### Pressure as a route to a target lattice parameter a in LaLuAl2O6 (P-3m1)

At which pressure does the lattice parameter a of LaLuAl2O6 (P-3m1) reach 3.420 Å, within 0.007 Å? Calculations with PBEsol in VASP answer this. Runs could be performed at 0, 5, 10, 15 and 20 GPa and at no other settings.

A first calculation at 0 GPa gives 3.534 Å. Here the value was too high, and pressure usually shortens the lattice parameters. The next setting chosen on that basis was 10 GPa, giving 3.456 Å. The last two runs, joined by a straight line, point to about 14.6 GPa. The closest available setting, 15 GPa, gives 3.423 Å. The result falls within the tolerance, which concluded the search.